Locating the strain along [100] under uniaxial stress at which Ta3CN2 (Amm2) reaches a target density

Calculations with PET-OMat-S in UPET determine at which strain along [100] under uniaxial stress the density of Ta3CN2 (Amm2) comes to 13.61 g/cm³ within 0.01 g/cm³. The available settings are limited to 0, +0.8, +1.6 and +2.4 %.

Our starting point is 0 %, with a result of 13.74 g/cm³. So far the result is too high. From physics, stretching a crystal usually lowers its density. This points to +0.8 %, and the run gives 13.67 g/cm³. A straight line through the last two runs reaches the target at about +1.49 %. The nearest available setting is +1.6 %, which gives 13.61 g/cm³. The search therefore ends after three runs, since the result falls within the tolerance.